### Choosing among films that contain chlorine by their ionisation energies

Among 10 films that contain chlorine, we look for one with an ionisation energy within 0.100 eV of 6.534 eV. Calculations with HSE06 in the unnamed code are run for one candidate at a time. The crystal structures were relaxed beforehand with PBEsol.

The band gap of the candidates, from earlier calculations, is as follows.

\begin{tabular}{lrrr}
\hline
candidate & crystal structure & film & band gap (eV) \\
\hline
Cd2H2BrClO2(11-20) & P3m1 & 3.7 Å & 4.81 \\
Na3LiAgBr2Cl3(100) & Imm2 & 7.9 Å & 3.97 \\
Cs3Rb3IBr2Cl3(100) & Cmm2 & 8.7 Å & 4.67 \\
PbClF(100) & P4/nmm & 10.2 Å & 4.60 \\
Sr10N5Cl2F3(001) & – & 13 Å, Cl at the surface & 2.20 \\
Cs2TiBr3Cl3(11-20) & R3m & 7.4 Å & 3.13 \\
CuCl(110) & zinc blende & 9.4 Å & 2.75 \\
BaSrBiCl(110) & P4/mmm & 13.2 Å & 0.84 \\
LiCuBrCl(11-20) & P3m1 & 3.9 Å & 4.13 \\
Ge3Cl(111) & – & 10 Å, H-capped, Cl at the surface & 1.00 \\
\hline
\end{tabular}

Earlier results for films that contain chlorine show that those with a larger band gap mostly have a higher ionisation energy. This guides the choice. We begin with Sr10N5Cl2F3(001). Its ionisation energy comes out as 3.643 eV. To bring the value up, we pick a crystal whose band gap is larger: Cd2H2BrClO2(11-20), at 4.81 eV. The result is 8.348 eV. From a straight line through the two latest results, we expect the target near a band gap of 3.80 eV. The nearest remaining candidate is Na3LiAgBr2Cl3(100), with 3.97 eV, which gives 6.515 eV. Since this result lies within the tolerance, this crystal is the one sought.